The aim is to find the strain along [0001] under uniaxial stress at which the volume per atom of Li2SnN2 (P-3m1) reaches 10.049 Å³, within 0.005 Å³. Calculations with PBEsol in VASP 6.6.1 are used to answer this. At settings other than 0, +0.5, +1 and +1.5 %, no runs could be done.

The search begins at 0 %, and the result there is 10.015 Å³.

Up to this point the value was too low. It is known that stretching a crystal usually gives it more volume, so the search moved to +1 % and obtained 10.088 Å³.

The last two runs give a linear estimate of about +0.47 %. The nearest setting to this is +0.5 %, where the result is 10.051 Å³.

The target is reached at +0.5 %, where the value is 10.051 Å³. The search took three runs.

The table below lists all runs described above, in the order in which they were made.

\begin{tabular}{lr}
\hline
strain (\%) & volume per atom (Å³) \\
\hline
0 & 10.015 \\
1 & 10.088 \\
0.5 & 10.051 \\
\hline
\end{tabular}